Searching crystals of space group I4/mmm for a chosen longitudinal speed of sound

We have 12 crystals of space group I4/mmm. We want one with a longitudinal speed of sound of 4.19 km/s, give or take 0.10 km/s. Each candidate is calculated separately with PBEsol in VASP. For each candidate, the mean nearest-neighbour distance has been calculated before. These values are collected below.

\begin{tabular}{lr}
\hline
candidate & mean nearest-neighbour distance (Å) \\
\hline
SrCd2Si2 & 2.71 \\
SrPd2As2 & 2.69 \\
ThAl8Pd4 & 2.66 \\
Ca2ZnN2 & 2.04 \\
Ba2ZrO4 & 2.25 \\
ZrPd2Si2 & 2.47 \\
BaRu2As2 & 2.61 \\
CrN & 2.03 \\
Al3Ru2 & 2.54 \\
SrAg2Ge2 & 2.71 \\
Cs2SnBr2Cl4 & 2.77 \\
Zr2HfCN2 & 2.27 \\
\hline
\end{tabular}

Earlier work on crystals of space group I4/mmm gives us a hint. If the mean nearest-neighbour distance is larger, the longitudinal speed of sound is mostly lower. We follow this hint when choosing.

Our first choice is ThAl8Pd4. For it we obtain 5.85 km/s. This result is too high. So we pick a crystal with a larger mean nearest-neighbour distance. We choose Cs2SnBr2Cl4, whose mean nearest-neighbour distance is 2.77 Å. It gives 2.22 km/s. The target is higher than this. We move to a crystal with a smaller mean nearest-neighbour distance. That is SrPd2As2, at 2.69 Å. The result is 4.30 km/s. The target is lower than this. We move to a crystal with a larger mean nearest-neighbour distance. That is SrCd2Si2, at 2.71 Å. The result is 4.21 km/s. The target is reached with SrCd2Si2. Its calculated value is 4.21 km/s. We used four runs in total.